At which share of Ti replaced by Hf does the maximum atomic spin moment of Ti3VO8 (C222) hit 0.709 μB, within 0.006 μB? We find out by running PBEsol calculations in Quantum ESPRESSO 7.5. For this study, runs are limited to 0, 33.3, 66.7 and 100 %, with nothing in between.

We start at 100 % and get 0.800 μB. Run one was already at the end of the range, and the value was too high. That leaves one direction to go, so the next run used 33.3 %. Result: 0.711 μB. The search ends here, since this is within the tolerance. Total: two runs.